# Target mean nearest-neighbour distance of In7As3P4 (Cm) and the corresponding biaxial strain in the (001) plane

At what biaxial strain in the (001) plane does In7As3P4 (Cm) have a mean nearest-neighbour distance of 2.565 Å, within 0.002 Å? This is determined by calculation, using PBEsol in VASP 6.6.1. For this study, calculations are possible at -1.2, 0, +1.2 and +2.4 % and at no other setting.

The first run, at −1.2 %, gives 2.553 Å. With the current result too low, the search moves to +1.2 %, because stretching a crystal usually moves its atoms apart. The new value is 2.575 Å. On a linear estimate the target lies at roughly +0.1 %, so the next run was at 0 %. It gives 2.566 Å. The value falls within tolerance, which concludes the search after three runs.